**Matching a wanted effective hole mass within crystals that contain cadmium**

Among 13 crystals that contain cadmium, one with an effective hole mass of 0.795 mₑ, within 0.060 mₑ, is sought. Calculations use PBEsol in GPAW 26.7.0, for one candidate at a time. The geometries come from an earlier relaxation with r2SCAN.

Earlier calculations provide the minimum direct gap for each candidate, as listed in the table.

```
candidate,structure,minimum direct gap (eV)
BeCd2Se3,Cc,1.17
Cd4TeSeS2,Cm,0.36
TiCdCu2Se4,I-42m,0.58
Li2CdSnS4,Pmn2_1,1.94
Mg2Cd2Te2SeS,Pmm2,1.04
CdCO3,R-3c,3.65
Cd2SiSnP4,I-4,1.09
MgCd3Te2Se2,P3m1,0.43
BeCd2Se3,P3m1,0.79
Zn3CdSe3S,R3m,1.03
CaMg2CdO4,Cm,1.87
ZnCd3Te4,Pm,0.64
ZnCdSeS,Pm,0.81
```

Earlier work on crystals that contain cadmium shows a trend. A larger minimum direct gap mostly comes with a larger effective hole mass. The next candidate is chosen with this in mind. The first candidate is MgCd3Te2Se2. Its effective hole mass comes out at 0.227 mₑ. This is too low. So a crystal with a larger minimum direct gap is next: Cd2SiSnP4, with a minimum direct gap of 1.09 eV. It gives 0.257 mₑ. This lies below the target. We therefore try Li2CdSnS4, whose minimum direct gap is larger, at 1.94 eV. Its result is 0.766 mₑ. This is the crystal that was sought.